Problem: which of 13 crystals of two elements has a maximum zone-centre phonon frequency without LO shift of 205.0 cm⁻¹, within 20.0 cm⁻¹? I calculate the maximum zone-centre phonon frequency without LO shift with HSE06 in the unnamed plane-wave code, one candidate at a time. I start from the mean nearest-neighbour distances found in earlier calculations, listed here for each candidate.

| candidate | mean nearest-neighbour distance (Å) |
|---|---|
| MoO2 (P4_2/mnm) | 1.979 |
| VCo (CsCl type) | 2.517 |
| PtRu (CsCl type) | 2.662 |
| GeS2 (I-42d) | 2.226 |
| CoCu3 (Cu3Au type) | 2.585 |
| TiAl3 (Cu3Au type) | 2.798 |
| SiO2 (I-42d) | 1.610 |
| NbPt2 (I4/mmm) | 2.737 |
| VB (Cmcm) | 1.998 |
| In3Cu2 (P-3m1) | 2.735 |
| HfSe2 (Pca2_1) | 2.647 |
| TiPd (Pmma) | 2.717 |
| InNi3 (I4/mmm) | 2.573 |

I choose using a trend from earlier results for crystals of two elements: where the mean nearest-neighbour distance is larger, the maximum zone-centre phonon frequency without LO shift is mostly lower. I start with PtRu, whose maximum zone-centre phonon frequency without LO shift comes out as 165.5 cm⁻¹. To bring the value up I need a smaller mean nearest-neighbour distance, so I calculate CoCu3 (2.585 Å) and find 242.0 cm⁻¹. Linear estimate: a mean nearest-neighbour distance of about 2.622 Å. Among the remaining crystals HfSe2 is closest, with 2.647 Å, and I find 235.0 cm⁻¹. I made three runs in total. Taken together with the guiding rule, they narrow the mean nearest-neighbour distance of the wanted crystal to the range between 2.647 Å and 2.662 Å. Among the candidates still untried, none has a mean nearest-neighbour distance there, so I end the search without a result. The closest value was 235.0 cm⁻¹, for HfSe2.